Using SevenNet-l3i5 in SevenNet, I searched for the biaxial strain in the (100) plane at which the calculated volume per atom of NbAlO4 (P2_12_12) equals 10.65 Å³ to within 0.01 Å³. Calculations can be carried out only at the following settings: -1, -0.5, 0, +0.5 and +1 %.

My first run used -0.5 % and gave a value of 10.50 Å³.

Given that stretching a crystal usually gives it more volume, and that the value so far was too low, the appropriate next setting was +0.5 %. At this setting I found 10.60 Å³.

A linear estimate from the last two runs places the target near +1.00 %. I therefore ran at +1 %, the closest setting available, and obtained 10.65 Å³.

This is close enough to 10.65 Å³ to fall within the tolerance, so no further runs were needed.

All runs described above are collected below in the order in which they were made.

| strain (%) | volume per atom (Å³) |
|---|---|
| -0.5 | 10.50 |
| 0.5 | 10.60 |
| 1 | 10.65 |